The search concerns 11 films that contain selenium. The aim is to find one with an ionisation energy of 5.343 eV ± 0.040 eV, calculating the candidates one at a time with LDA in PySCF. The crystal structures were relaxed beforehand with r2SCAN.

The band gap of each candidate is known from earlier calculations and is listed below.

```
candidate,crystal structure,film,band gap (eV)
CdSe(110),zinc blende,6.6 Å,1.392
HgSe(110),zinc blende,13.0 Å,0.287
Cd2SeS(100),P4/nmm,4.0 Å,0.795
SnPb2Se3(100),I4/mmm,4.3 Å,1.237
PtSnSe(001),P2_13,12.7 Å,0.421
Ge2TeSe(010),Cm,4.0 Å,0.876
Pb5SeS4(100),C2/m,18.5 Å,0.536
Ag3PSe4(100),Pmn2_1,7.8 Å,1.231
Pb3Se2S(001),Immm,12.8 Å,0.831
Cd2TeSe(11-20),P3m1,6.7 Å,1.610
Pb2SeS(100),P4/nmm,6.4 Å,0.656
```

Earlier results for films that contain selenium show that those with a larger band gap mostly have a higher ionisation energy. This guides the choice.

Starting with Cd2TeSe(11-20), the result is 5.811 eV. The result exceeds the target. The next candidate should have a smaller band gap, and Ag3PSe4(100), at 1.231 eV, is chosen. It yields 5.663 eV. A straight line through the two most recent points reaches the target at a band gap of roughly 0.412 eV. The nearest candidate left is PtSnSe(001), at 0.421 eV, and its result is 5.362 eV. The result matches the target of 5.343 eV within the tolerance. This crystal is the one looked for.